The workflow calculates the band gap of 11 crystals of three elements, one at a time. It stops when a result lies within 0.060 eV of 2.771 eV. The calculations use mTASK in VASP 6.6.1. The crystal structures were relaxed beforehand with HSE06. Each candidate's mean atomic mass is available before the search starts. The values are as follows.

| candidate | structure | mean atomic mass (u) |
|---|---|---|
| Zn2SnO4 | Cmmm | 44.8 |
| ScGa3N4 | P-43m | 38.8 |
| ScAuO2 | R-3m | 68.5 |
| CuScO2 | R-3m | 35.1 |
| BaTiO3 | Amm2 | 46.6 |
| MgSnAs2 | I-42d | 73.2 |
| LiScO2 | R-3m | 21.0 |
| Ag2SiTe3 | Cmc2_1 | 104.4 |
| BaNb6O16 | Amm2 | 41.3 |
| CsPbBr3 | cubic perovskite | 116.0 |
| AlCuO2 | R-3m | 30.6 |

Earlier results for crystals of three elements show that those with a higher mean atomic mass mostly have a smaller band gap. This guides the choice of candidates. The search starts with ScGa3N4. The result is 3.462 eV. The value exceeds the target. A crystal with a higher mean atomic mass is chosen next: BaTiO3, at 46.6 u. It gives 3.430 eV. The value is too high. ScAuO2 is calculated next, because its mean atomic mass of 68.5 u is higher. The result is 2.763 eV. This crystal meets the tolerance. The search among candidates is complete.